We want to know at which biaxial strain in the (0001) plane the mean nearest-neighbour distance of AlCuC2O6 (R-3) comes to 1.4392 Å, give or take 0.0006 Å. The calculations were done with r2SCAN in the unnamed plane-wave code. Keep in mind that we can run it at -1.5, -0.75, 0, +0.75 and +1.5 %, and at no other setting.

The first run, at 0 %, gave 1.4447 Å.

Up to now the value is too high. It is known that stretching a crystal usually moves its atoms apart. Following that, the search moves on to -1.5 %, where the result is 1.4394 Å.

With 1.4394 Å at -1.5 %, the target is met. In all, this took two runs.